A lattice parameter a of 6.23 Å, within 0.02 Å, is looked for among 13 crystals with the Heusler structure that contain molybdenum. Candidates are calculated singly with PET-OMat-S in UPET. For each candidate, the mean atomic mass is known beforehand. These values are listed here.

| candidate | mean atomic mass (u) |
|---|---|
| Ta2OsMo | 162.0 |
| TiCr2Mo | 62.0 |
| Ta2GaMo | 131.9 |
| NbNiMo2 | 85.9 |
| LiTa2Mo | 116.2 |
| TaNbMo2 | 116.4 |
| NbWMo2 | 117.2 |
| Ta2HgMo | 164.6 |
| Ti2NiMo | 62.6 |
| Hf2TiMo | 125.2 |
| Ta2CdMo | 142.6 |
| TaWMo2 | 139.2 |
| Ni2CuMo | 69.2 |

Earlier results for crystals with the Heusler structure that contain molybdenum show that those with a higher mean atomic mass mostly have a larger lattice parameter a. This was used to guide the choice of candidates. TaNbMo2 is calculated first, and its lattice parameter a comes out as 6.47 Å. With the result above the target, NbNiMo2 is calculated next, as its mean atomic mass of 85.9 u is lower. This yields 6.24 Å. This crystal matches the target of 6.23 Å within the tolerance and is taken as the result of the search.